This page records a search among 8 crystals that contain mercury for a maximum zone-centre phonon frequency without LO shift of 256 cm⁻¹, within 7 cm⁻¹. Each candidate is calculated in turn with PBE in GPAW 26.7.0. Values of mean nearest-neighbour distance, known for each candidate from previous calculations, are summarised in the following table.

| candidate | mean nearest-neighbour distance (Å) |
|---|---|
| Zn2HgTe2S (P3m1) | 2.5602 |
| NaLiHg (P-6m2) | 3.0271 |
| MgHgSe2 (R3m) | 2.6305 |
| HgSnSe2 (R-3m) | 2.9561 |
| HgSe (P3_221) | 2.5411 |
| MgHgS2 (R3m) | 2.5013 |
| MgHgS2 (P3m1) | 2.5057 |
| Hg4Te3Se (P-43m) | 2.7983 |

Among crystals that contain mercury, a larger mean nearest-neighbour distance has mostly been found together with a lower maximum zone-centre phonon frequency without LO shift in earlier results. The choice of the next candidate was guided by this. First, MgHgS2 (P3m1) is tried, giving 311 cm⁻¹. The result is above the target. MgHgSe2, whose mean nearest-neighbour distance is larger (2.6305 Å), is calculated next, and 260 cm⁻¹ is obtained. With this, the sought crystal is found, and no further candidates were calculated.